**The maximum atomic spin moment across crystals of space group P3m1 that contain platinum and the choice of a candidate**

The aim of this numerical experiment is to find, among 9 crystals of space group P3m1 that contain platinum, one whose maximum atomic spin moment is 2.82 μB within 0.08 μB. The maximum atomic spin moment is calculated with PBEsol in FLEUR, one candidate at a time. Earlier calculations provide the density of states near the Fermi level for every candidate, and these values are collected in the table below.

| candidate | DOS within 0.2 eV of the Fermi level (states/eV per atom) |
|---|---|
| FeNiPt | 0.9 |
| CoNiPt2 | 1.1 |
| Co3PdPt2 | 1.0 |
| Co2NiPt | 0.9 |
| Cr3PtTe3Se | 0.6 |
| NiPtRh2 | 1.9 |
| NiPdPt | 1.6 |
| CoNiPt | 1.2 |
| Fe2PdPt | 1.0 |

In earlier results for crystals of space group P3m1 that contain platinum, those with a higher density of states near the Fermi level have mostly shown a smaller maximum atomic spin moment, and the selection of candidates relies on this. We begin with Cr3PtTe3Se, and the calculation gives 3.16 μB. Since the result lies above the target, we turn to a crystal with a higher density of states near the Fermi level, namely FeNiPt at 0.9 states/eV per atom. It gives 2.79 μB. Since the value falls inside the tolerance, the search ends here with this crystal as the one sought.